At which biaxial strain in the (0001) plane does the mean nearest-neighbour distance of LiNiO2 (R-3m) reach 1.9979 Å, within 0.0010 Å? I answer this with PBEsol calculations in VASP 6.6.1. Runs are available at -1.6, -0.8, 0, +0.8 and +1.6 % and at no other setting.

The first calculation is at 0 %. It gives 1.9845 Å.

With the value too low, I look at what we know: stretching a crystal usually moves its atoms apart. This points me to +0.8 %, and that run gives 1.9908 Å.

I fit a straight line to the last two runs and read off about +1.70 %. The run at +1.6 %, the nearest available setting, gives 1.9973 Å.

That is close enough to 1.9979 Å, and the search ends.

All runs from this section appear in the table below, in the same order as I made them.

```
strain (%)	mean nearest-neighbour distance (Å)
0	1.9845
0.8	1.9908
1.6	1.9973
```